Goal: find the pressure at which the density of LiBr (rock salt) reaches 3.908 g/cm³, within 0.030 g/cm³. We run PBE+D4 calculations in CP2K. The only settings we can calculate are 0, 1.5, 3 and 6 GPa.

The run at 0 GPa gives 3.609 g/cm³. The value so far is too low. Since pressure raises the density, the next run moves to 1.5 GPa, which gives 3.779 g/cm³.

We fit a straight line to the last two runs, which hits the target near 2.6 GPa. The run at 3 GPa, closest to that, gives 3.927 g/cm³. The result falls within the tolerance, and the search ends.

The following table collects the runs above in chronological order.

| pressure (GPa) | density (g/cm³) |
|---|---|
| 0 | 3.609 |
| 1.5 | 3.779 |
| 3 | 3.927 |